The question here is at which biaxial strain in the (001) plane the volume per atom of SrCaTi2O6 (I-42m) reaches 11.178 Å³, within 0.030 Å³. I answered it with PBEsol calculations in Quantum ESPRESSO. Runs are possible only at the following settings: -4.5, -3, -1.5 and 0 %.

At 0 %, the first run gives 11.417 Å³. So far the result is too high. Since stretching a crystal usually gives it more volume, the next setting should be −1.5 %. The run with −1.5 % gives 11.195 Å³. The result matches 11.178 Å³ within the tolerance. So the search stops after two runs.